Search among crystals that contain phosphorus for a given band gap

Among 14 crystals that contain phosphorus, one is sought whose band gap lies within 0.07 eV of 2.18 eV. The band gap is obtained candidate by candidate from PBE0 calculations in VASP. Before these calculations, the structures were relaxed with PBEsol. For all candidates the mean atomic mass is available in advance:

| candidate | structure | mean atomic mass (u) |
|---|---|---|
| In7SbAs2P4 | Cm | 85.7 |
| Al6As5P | P3m1 | 47.3 |
| Al7SbAs2P4 | Cm | 41.7 |
| Ga3P2N | Cmc2_1 | 47.5 |
| Ga7SbAs2P4 | Cm | 63.1 |
| Ga2InP3 | P3m1 | 57.9 |
| LuPO4 | P6_222 | 45.0 |
| Al3Ga2In2P7 | I-4m2 | 47.6 |
| Al2In2Bi3P | Pmm2 | 117.7 |
| In2AsP | P3m1 | 83.9 |
| Al4SbAs2P | Pm | 51.3 |
| Al2GaIn2As3P2 | Pm | 64.0 |
| Ga4InP5 | R3m | 54.9 |
| Ga2In2SbP3 | Cmm2 | 73.0 |

Among crystals that contain phosphorus, a higher mean atomic mass has mostly gone with a smaller band gap in earlier results, and the choice is guided by this.

The first calculation, for LuPO4, yields 7.93 eV. The value lies above the target, so Al2In2Bi3P, whose mean atomic mass of 117.7 u is higher, is calculated next, giving 0.00 eV. The result falls short of the target. The next candidate is therefore In7SbAs2P4, whose mean atomic mass is lower at 85.7 u, and it yields 1.28 eV. A straight line through the last two results puts the target at a mean atomic mass of about 63.2 u. Of the candidates left, Ga7SbAs2P4 comes nearest (63.1 u), and it gives 2.18 eV. That result is within the tolerance, and this crystal is therefore the one sought.